It is asked at which biaxial strain in the (010) plane the in-plane stress of Cd4P6ICl (C2) reaches -0.55 GPa, within 0.10 GPa. The question is answered by calculations with PBE in VASP. The settings open to calculation are restricted to -1.6, -0.8, +0.8 and +1.6 %.

The starting point is -1.6 %, for which -1.16 GPa is found.
The value obtained so far is too low. Since more stretching needs more tensile stress, the next run is made at +0.8 %, which gives 0.56 GPa.
If the last two runs are joined by a straight line, the target is reached at about -0.75 %. The nearest setting that can be used is -0.8 %, where the value is -0.57 GPa.
This value lies within the tolerance of the target, so the search is concluded after three runs.